Here we search 13 sheets that contain selenium for an electron affinity of 4.02 eV, allowing 0.05 eV either way. Every calculation is a PBE+D3(BJ) run in CP2K 2026.2, made for one candidate before moving on. The following table lists the band gap of the candidates, as found in earlier calculations.

| candidate | form | band gap (eV) |
|---|---|---|
| Sb2TeSe2 | 2 layers | 0.38 |
| GaSe | 4 layers | 1.10 |
| Sn2Se3S | single layer | 0.75 |
| BiSb3Te2Se4 | single layer | 0.88 |
| GeAsSe | 2 layers | 1.61 |
| Bi2Te2Se | 3 layers | 0.39 |
| GeSnSe4 | single layer | 0.26 |
| Ga3TeSe2 | 2 layers | 1.23 |
| Ga8Se7S | single layer | 2.04 |
| SnSe2 | 3 layers | 0.62 |
| Bi2Se3 | single layer | 0.91 |
| PbAsSe | single layer | 0.88 |
| Sb2Se3 | 3 layers | 0.18 |

Among sheets that contain selenium, a larger band gap has mostly gone with a smaller electron affinity in earlier results, and this guides which candidate to try.

For the first candidate, SnSe2, we obtain an electron affinity of 5.29 eV. To bring the value down, we move to GeAsSe, whose band gap of 1.61 eV is larger. Its result is 3.99 eV. So this is the crystal we were seeking, and no further candidates need be examined.